The goal is to find, among 10 crystals of space group C2/m, one with a band gap of 4.49 eV ± 0.10 eV. Each candidate is calculated with HSE06@PBE in GPAW. Structure relaxation was done earlier, with PBE+D3(BJ).

Known values of the mean atomic mass for the candidates:

| candidate | mean atomic mass (u) |
|---|---|
| WMoSe4 | 99.28 |
| Sn3Se2S4 | 71.37 |
| ZrHf2S6 | 71.17 |
| InBr3 | 88.63 |
| NbBiBr8 | 94.11 |
| Ga3Te2Se | 90.56 |
| WSeS | 98.29 |
| ZnCdCl4 | 53.27 |
| GaInSe2 | 85.62 |
| Bi4Sb2Te9 | 148.52 |

The choice of candidate follows a trend seen in earlier results for crystals of space group C2/m: a higher mean atomic mass mostly comes with a smaller band gap.

For Ga3Te2Se, the first candidate, the calculated band gap is 1.25 eV. That is too low, so a crystal with a lower mean atomic mass comes next: ZnCdCl4, with a mean atomic mass of 53.27 u. It gives 4.95 eV. Above the target, so the search turns to a higher mean atomic mass. ZrHf2S6, at 71.17 u, yields 1.69 eV. The search ends here without a match. The results so far and the search rule put the wanted crystal at a mean atomic mass between 53.27 u and 71.17 u, but none of the untried candidates falls in that range. The closest result was that of ZnCdCl4, at 4.95 eV.